The volume per atom of Li2S (antifluorite) should reach 16.5 Å³ within 0.1 Å³. The biaxial strain in the (110) plane is varied to find the point. Method: SevenNet-l3i5, program: SevenNet 0.13.0. Calculations can be done for 0, +1.2, +2.4 and +3.6 % and for no other settings.

Run 1, at 0 %: 15.6 Å³. Stretching a crystal usually gives it more volume. The value so far is too low. So +1.2 % is tried next. It gives 15.9 Å³.

Drawing a straight line through the two latest runs points to about +3.6 %. So the next run is at +3.6 %, which gives 16.5 Å³. The target was 16.5 Å³. This result is within the tolerance. No further runs are needed.

All runs are listed below in the order they were made.

| strain (%) | volume per atom (Å³) |
|---|---|
| 0 | 15.6 |
| 1.2 | 15.9 |
| 3.6 | 16.5 |